Which share of Zn replaced by Cd gives ZnO (wurtzite) a band gap of 1.351 eV, within 0.070 eV? To find out, we ran B1WC calculations in VASP at several settings. Only the settings 0, 33.3, 50, 83.3 and 100 % were available for the runs.

At 100 %, the starting point, the result is 0.902 eV. The starting setting was at one end of the range, and the value it produced is too low. This leaves only settings on one side to try. We therefore continue with 50 %, which yields 1.346 eV. This is within the tolerance of the target, so the search ends here.